Selecting a crystal by ionisation energy from films with (110) faces that contain sulfur

The goal is an ionisation energy of 4.86 eV, with a tolerance of 0.09 eV. We go through 9 films with (110) faces that contain sulfur one at a time and calculate the ionisation energy with HSE06 in VASP 6.6.1. A relaxation with PBE precedes these calculations and supplies the crystal structures.

For each candidate, earlier calculations supply the band gap, shown in the table that follows.

| candidate | crystal structure | film | band gap (eV) |
|---|---|---|---|
| Zn3Se2S(110) | – | 12 Å, S at the surface | 2.663 |
| PbS(110) | rock salt | 12.7 Å | 1.789 |
| Si7Te2S12(110) | – | 14 Å, Te at the surface | 2.503 |
| SiS2(110) | I-42d | 7.6 Å | 3.392 |
| AlCuS2(110) | I-42d | 9.4 Å | 2.579 |
| Si7Se2S12(110) | – | 14 Å, Se at the surface | 3.100 |
| CuInS2(110) | I-42d | 9.9 Å | 1.608 |
| Ga2Ag2TeS3(110) | – | 8 Å, Te at the surface | 2.617 |
| YPb2BiP2S2(110) | – | 12 Å, Bi at the surface | 0.184 |

The choice follows a trend in earlier results for films with (110) faces that contain sulfur: where the band gap is larger, the ionisation energy is mostly higher as well.

We start with Ga2Ag2TeS3(110), which gives 6.16 eV.

Too high, so we turn to CuInS2(110), whose band gap of 1.608 eV is smaller. It gives 5.83 eV.

This is too high, so the next candidate has a smaller band gap: YPb2BiP2S2(110), at 0.184 eV. It gives 3.77 eV.

The search ends here without a match. The results so far and the search rule place the wanted crystal at band gap between 0.184 eV and 1.608 eV, but none of the untried candidates falls in that range. The closest result is that of CuInS2(110), at 5.83 eV.